**Adjusting the biaxial strain in the (100) plane to reach a wanted volume per atom in In2TeS (Fmmm)**

Problem: at which biaxial strain in the (100) plane does the volume per atom of In2TeS (Fmmm) reach 30.0 Å³, within 0.1 Å³? We answer this with calculations using PET-MAD-S 1.6 in UPET 0.3.1. The allowed settings are -2, -1, 0, +1 and +2 %, and no others.

Start with a run at −2 %. This gives 29.1 Å³. We have a value that is too low. It is known that stretching a crystal usually gives it more volume. That points the search toward 0 %. With 0 % we obtain 30.0 Å³. The result agrees with the target 30.0 Å³ within the tolerance. We stop after two runs.